**Finding the biaxial strain in the (001) plane at which LaFe2P2 (I4/mmm) reaches a target volume per atom**

In this protocol the biaxial strain in the (001) plane is varied until the volume per atom of LaFe2P2 (I4/mmm), calculated with PBE in VASP, matches 15.82 Å³ within 0.02 Å³. Runs are available at -1.6, -0.8, 0, +0.8 and +1.6 % and at no other setting.

A first calculation at 0 % gives a value of 15.91 Å³. As the current result is too high and stretching a crystal usually gives it more volume, the search continues on the side this indicates, with −1.6 %. That run gives 15.75 Å³. A linear estimate based on the two latest runs puts the target near −0.90 %. Running at −0.8 %, the nearest available setting, we obtain 15.83 Å³. With this value inside the tolerance, the search is complete after three runs.